We look for a crystal among 10 crystals that contain sodium with a Young's modulus of 53.42 GPa. A deviation of up to 2.00 GPa is accepted. Each candidate is calculated separately with VASP at the PBEsol level. For each candidate, the volume per atom is known from earlier calculations. The table lists these values.

```
candidate,structure,volume per atom (Å³)
NaTiSnBiO6,R3,12.236
Na4HCl3,Pm-3m,20.832
K2Na2AsCl,Pmn2_1,29.473
NaLi3,Fm-3m,24.200
NaAs,P2_12_12_1,23.869
Na4H3Cl,Pm-3m,17.188
NaCdP,P6_3mc,25.026
Na4H3I,Pm-3m,22.251
NaHF2,I4/mcm,9.767
NaAgF2,R-3m,13.282
```

For crystals that contain sodium, earlier results link volume per atom and Young's modulus. As the volume per atom rises, the Young's modulus usually falls. The choice follows that link.

We start with Na4HCl3. The result is 38.58 GPa.

Too low. We move to a smaller volume per atom and try Na4H3Cl (17.188 Å³). The result is 42.20 GPa.

The result is below the target. The next candidate should have a smaller volume per atom. We take NaAgF2, whose volume per atom is 13.282 Å³, and get 13.42 GPa.

With NaAgF2, the value moved away from the target. This shows that the volume per atom is only a rough guide. Since the value is too low, we look for a smaller volume per atom. NaHF2 has 9.767 Å³. It gives 54.76 GPa.

This crystal meets the target of 53.42 GPa within the tolerance. We stop here, after four runs.